At which pressure does the lattice parameter a of LaCoO3 (cubic perovskite) reach 3.7988 Å, within 0.0040 Å? Calculations with r2SCAN in VASP answer this. Only the settings 0, 2.5, 5, 7.5 and 10 GPa are available for a run, and the search stays within them.

Starting at 5 GPa, we find 3.7831 Å. The current result is too low. Since pressure usually shortens the lattice parameters, the next run moves to 2.5 GPa, which gives 3.7975 Å. This meets the target of 3.7988 Å within the tolerance, after two runs in total.